The question addressed is which biaxial strain in the (001) plane brings the maximum zone-centre phonon frequency without LO shift of ZrO2 (P4_2/nmc) to 645 cm⁻¹, within 1 cm⁻¹. Answers are obtained from PBEsol calculations carried out in VASP 6.6.1. Within this study, a crystal can be evaluated at -1.5, -1, -0.5 and 0 % only.

The initial setting is 0 %. This gives 641 cm⁻¹.

The initial calculation was made at an extreme setting and produced a value below the target. This leaves only settings on one side, and the search proceeds to -0.5 %, for which the result is 648 cm⁻¹. Although 645 cm⁻¹ lies between the results for -0.5 % and 0 %, which are adjacent among the available settings, neither result falls within the tolerance. Of the two, -0.5 % comes closest, with 648 cm⁻¹. Interpolating linearly gives an estimate of about -0.29 %.